### Finding the biaxial strain in its plane that gives Ge2TeSe (single layer) a chosen minimum direct gap

I wanted to know at which biaxial strain in its plane the minimum direct gap of Ge2TeSe (single layer) reaches 0.666 eV, within 0.010 eV. I answered this with calculations using WC in FLEUR MaX-R8.1. I had relaxed the crystal structures with PBEsol before these calculations. My runs can be set up at -1.5, -0.75, 0, +0.75 and +1.5 % and nowhere else.

I started at 0 %, which gives 0.718 eV. This is above the target. To learn which way to go, I made a second run at +1.5 % and obtained 0.833 eV.

A straight line through the last two runs reaches the target at about -0.68 %. The nearest setting available is -0.75 %, which gives 0.661 eV. That result lies close enough to the target of 0.666 eV, and the search stops after three runs.